**Search among crystals of space group P3m1 for a specified value of the minimum optical phonon frequency**

A minimum optical phonon frequency of 43 cm⁻¹, within 4 cm⁻¹, is sought among 15 crystals of space group P3m1. For this purpose, the candidates are calculated individually with UPET at the PET-MAD-S 1.6 level.

Values of mean nearest-neighbour distance from earlier calculations are given below for all candidates.

| candidate | mean nearest-neighbour distance (Å) |
|---|---|
| SiPb3 | 2.767 |
| TaNb2CN2 | 2.227 |
| TaCr3CN3 | 2.048 |
| TiTaAl2 | 2.821 |
| Cd5HgTe4Se2 | 2.750 |
| HfSi4C5 | 1.913 |
| Cu6TeSeS4 | 2.258 |
| Zn4TeSe2S | 2.436 |
| ZrHf2C2N | 2.292 |
| Al2GaBi3 | 2.756 |
| Ga3InN4 | 1.964 |
| TaW2MoN4 | 2.160 |
| SnPb2Se2S | 3.012 |
| GaAgTeSe | 2.494 |
| GeSn2Te2Se | 2.912 |

The choice of the next candidate was guided by earlier results for crystals of space group P3m1, according to which the minimum optical phonon frequency mostly falls as the mean nearest-neighbour distance rises.

The calculation for TaCr3CN3, chosen as the first candidate, gives 138 cm⁻¹.

A crystal with a larger mean nearest-neighbour distance is required because the result lies above the target. GeSn2Te2Se, with a mean nearest-neighbour distance of 2.912 Å, is calculated next and gives 44 cm⁻¹.

As this value lies within the tolerance of the target, the search among the crystals was concluded with this candidate.